# Screening crystals of space group P-3m1 for a target minimum direct gap

To find a crystal among 14 crystals of space group P-3m1 whose minimum direct gap equals 1.056 eV within 0.090 eV, we calculated the minimum direct gap candidate by candidate using LDA in VASP.

For all candidates, the mean atomic mass is available in advance and is summarized below.

| candidate | mean atomic mass (u) |
|---|---|
| SnSeS | 77 |
| SiGe2 | 58 |
| MgBe2P2 | 21 |
| ScAlCu2O4 | 33 |
| Mg3SeS2 | 36 |
| K2PdC2 | 42 |
| ZrHfS4 | 66 |
| Sn3Se2S4 | 71 |
| SnSiO4 | 35 |
| Cs2PdC2 | 79 |
| CaMg2N2 | 23 |
| ScInCu2O4 | 44 |
| GaInSe2 | 86 |
| Sr2Bi2Se5 | 110 |

Since earlier results for crystals of space group P-3m1 show that a smaller minimum direct gap is mostly found where the mean atomic mass is higher, the search was directed accordingly. The initial calculation, for ZrHfS4, gives 1.304 eV. As the value lies above the target, the search continued with SnSeS, which has a higher mean atomic mass of 77 u and gives 1.059 eV. This candidate is accordingly the crystal in question, which brought the search to an end.